The search covers 11 crystals that contain zinc for a maximum zone-centre phonon frequency without LO shift of 990 cm⁻¹ ± 10 cm⁻¹. Each candidate is calculated separately with r2SCAN in the unnamed code.

The table lists the mean nearest-neighbour distance of every candidate, taken from earlier calculations.

```json
[
  {"candidate": "Zn8Se3S5 (P3m1)", "mean nearest-neighbour distance (Å)": 2.36},
  {"candidate": "CdZnS2 (I-42d)", "mean nearest-neighbour distance (Å)": 2.39},
  {"candidate": "KZnF3 (cubic perovskite)", "mean nearest-neighbour distance (Å)": 2.19},
  {"candidate": "Zn7CdS8 (P3m1)", "mean nearest-neighbour distance (Å)": 2.34},
  {"candidate": "MgZn3O4 (P3m1)", "mean nearest-neighbour distance (Å)": 1.97},
  {"candidate": "ZnCu2SiS4 (I-4)", "mean nearest-neighbour distance (Å)": 2.21},
  {"candidate": "ZnF2 (P4_2/mnm)", "mean nearest-neighbour distance (Å)": 2.02},
  {"candidate": "ZnCd5Se6 (P3m1)", "mean nearest-neighbour distance (Å)": 2.60},
  {"candidate": "ZnCu2GeSe4 (I-4)", "mean nearest-neighbour distance (Å)": 2.41},
  {"candidate": "Zn3CdSe4 (P-4m2)", "mean nearest-neighbour distance (Å)": 2.48},
  {"candidate": "Zn2PN3 (Cmc2_1)", "mean nearest-neighbour distance (Å)": 1.76}
]
```

The choice is guided by earlier results for crystals that contain zinc: where the mean nearest-neighbour distance is larger, the maximum zone-centre phonon frequency without LO shift is mostly lower. Starting with ZnCu2SiS4, the calculated maximum zone-centre phonon frequency without LO shift is 487 cm⁻¹. MgZn3O4 follows, chosen for its smaller mean nearest-neighbour distance of 1.97 Å. Result: 604 cm⁻¹. To raise the value, Zn2PN3 (mean nearest-neighbour distance 1.76 Å, so smaller) is tried: 991 cm⁻¹. The target is met within the tolerance, and this crystal ends the search.